Screening crystals of three elements for a chosen volume per atom

The problem is to find which of 15 crystals of three elements has a volume per atom of 16.57 Å³, within 0.50 Å³. The volume per atom is calculated with PBEsol in VASP, for one candidate at a time. The known values of the mean atomic mass for the candidates are given in the following table.

```
candidate,structure,mean atomic mass (u)
CaSiH6,Fm-3m,9
BaBiO3,cubic perovskite,79
K2AuH3,P-3m1,46
Lu2MgH6,P-3m1,42
Sc5Al11N16,P1,23
ZrSeS,P3m1,67
NaSi2P3,Cm,29
ZrIrSi,Pnma,104
ScAl3N4,Cm,23
CsSnF3,cubic perovskite,62
ZnCd2Se3,P3m1,88
GeCN2,R-3m,28
LaRu2P2,I4/mmm,81
RbBH4,C222,17
Ga3AlN4,Cmc2_1,37
```

Earlier results for crystals of three elements show that those with a higher mean atomic mass mostly have a larger volume per atom as well. This guides the choice of the next candidate.

1. The search starts at CsSnF3, whose calculated volume per atom is 21.00 Å³.
2. As the result is too high, we proceed to Ga3AlN4, whose mean atomic mass of 37 u is lower. The calculation gives 11.13 Å³.
3. Assuming a straight-line relation between the last two results, we arrive at a mean atomic mass of about 51 u. Taking K2AuH3, at 46 u the nearest remaining, we find 16.21 Å³.

The value is within the tolerance of the target, and this crystal is the one sought.